**HfTi2TaSi4 (Pmmm): volume per atom against pressure**

For HfTi2TaSi4 (Pmmm), the volume per atom is to be brought to 14.76 Å³ within 0.07 Å³ by choosing the pressure. Runs use MACE-MPA-0 in MACE. The available settings are 0, 4, 8, 12 and 16 GPa, and no others.

First run at 0 GPa: the result is 15.60 Å³. 8 GPa is tried next because the value so far is too high and pressure lowers the volume per atom. The result is 14.75 Å³. The result is within the tolerance. The search is complete after two runs.